Task: find the biaxial strain in the (0001) plane at which the strain normal to the plane of TaNbTe2S2 (P-6m2) reaches 1.27 %, within 0.30 %. Calculations with PBE+D3(BJ) in VASP answer this. Calculations can be set up at -3, -1.5, +1.5 and +3 % and at no other settings.

Run 1 is at +1.5 %: -0.92 %. A crystal that is stretched in a plane usually gets thinner across it. As the value is too low, -3 % is the next setting to try. It gives 3.91 %. A linear estimate from the last two runs puts the target at about -0.5 %. The run at -1.5 %, the closest setting, gives 1.39 %. With this result inside the tolerance, the search ends. It took three runs.